### A target maximum zone-centre phonon frequency without LO shift among crystals that contain tungsten

The search covers 10 crystals that contain tungsten. Target: a maximum zone-centre phonon frequency without LO shift of 639 cm⁻¹, within 20 cm⁻¹. Each candidate is calculated in turn, with SevenNet-0 in SevenNet 0.13.0.

Earlier calculations supply the mean nearest-neighbour distance for each candidate. The table below gives them.

| candidate | structure | mean nearest-neighbour distance (Å) |
|---|---|---|
| Zr2TiWSi4 | Pm | 2.574 |
| ZrWSi2 | Pmc2_1 | 2.581 |
| TiTaCo9W | P4mm | 2.526 |
| W3Mo2C5 | P-6m2 | 2.196 |
| WSnO5 | Amm2 | 1.925 |
| ZrAlW2C4 | C2/m | 2.156 |
| WMo | CsCl type | 2.753 |
| Ti2TaCo8W | R3m | 2.470 |
| TaW2N3 | P-6m2 | 2.202 |
| Hf2NbWC4 | C2/m | 2.240 |

The choice is guided by earlier results for crystals that contain tungsten. There, a larger mean nearest-neighbour distance usually means a lower maximum zone-centre phonon frequency without LO shift. First up: WSnO5, with a calculated maximum zone-centre phonon frequency without LO shift of 851 cm⁻¹. Too high. ZrAlW2C4, with a larger mean nearest-neighbour distance of 2.156 Å, comes next. It yields 670 cm⁻¹. Fitting a straight line to the last two points gives a mean nearest-neighbour distance of about 2.196 Å. W3Mo2C5, at 2.196 Å, is the nearest match left. It yields 750 cm⁻¹. The rule of thumb fails for W3Mo2C5. The result moved away from the target. The mean nearest-neighbour distance is only a partial guide. Since the result is too high, Hf2NbWC4 is chosen next for its larger mean nearest-neighbour distance of 2.240 Å. It yields 647 cm⁻¹. This is the crystal that was looked for. The search took four runs.